The aim is to find the share of Sr replaced by Ba that brings the lattice parameter a of SrCl2 (fluorite) to 6.9176 Å, within 0.0200 Å. This is done by a sequence of calculations with PET-OMAD-S in UPET 0.3.1. The settings open to calculation are restricted to 0, 25, 50, 75 and 100 %.

The starting point is 75 %, for which 7.1653 Å is found. Because the value is too high and the direction of the required change is not yet known, a second calculation is performed at 50 %. The result is 7.0789 Å. A straight line drawn through the last two points meets the target at about 3 %. The next run is carried out at the nearest available setting, 0 %, with the result 6.9076 Å. The deviation from the target of 6.9176 Å is within the tolerance, so the search stops here, after three runs in all.